The task is to find which of 14 films with (100) faces has an ionisation energy of 7.044 eV, within 0.090 eV. Single-candidate runs with PBE+D3(BJ) in CP2K are used. Lattice parameters and atomic positions come from an earlier relaxation with PBEsol.

For each candidate, the band gap from earlier calculations is as follows.

| candidate | crystal structure | film | band gap (eV) |
|---|---|---|---|
| Ga3Sb2As(100) | I-4m2 | 4.2 Å | 0.8 |
| MgZn5O6(100) | C2 | 14.5 Å | 1.3 |
| Si2GeC(100) | Pmn2_1 | 6.6 Å | 0.5 |
| K2MgCl4(100) | I4/mmm | 4.9 Å | 4.7 |
| Al2GaSb2As(100) | Imm2 | 4.2 Å | 1.5 |
| Ge2Sn(100) | C2/m | 6.3 Å, H-capped | 0.8 |
| Ga3In2As4P(100) | I-4m2 | 8.2 Å | 1.0 |
| LiGaS2(100) | Pna2_1 | 9.8 Å | 2.4 |
| Mg3Se2S(100) | I-4m2 | 8.3 Å | 2.9 |
| KLaC2O6(100) | Pmn2_1 | 5.1 Å | 3.4 |
| Ga2InN3(100) | Cmc2_1 | 9.9 Å | 1.3 |
| SiGeO4(100) | Pmn2_1 | 8.3 Å | 1.1 |
| AlInO3(100) | C2/m | 12.6 Å | 2.5 |
| Al2O3(100) | C2/m | 22.9 Å | 4.4 |

The selection uses a trend seen in earlier results for films with (100) faces: a larger band gap mostly comes with a higher ionisation energy.

The search begins with Ga2InN3(100), for which the calculated ionisation energy is 6.056 eV. Below target, so the next choice is Mg3Se2S(100), with a larger band gap of 2.9 eV. It yields 6.332 eV. This is too low, so a crystal with a larger band gap is next: Al2O3(100), with a band gap of 4.4 eV. It gives 6.988 eV. With a deviation from 7.044 eV inside the tolerance, this crystal is the one sought.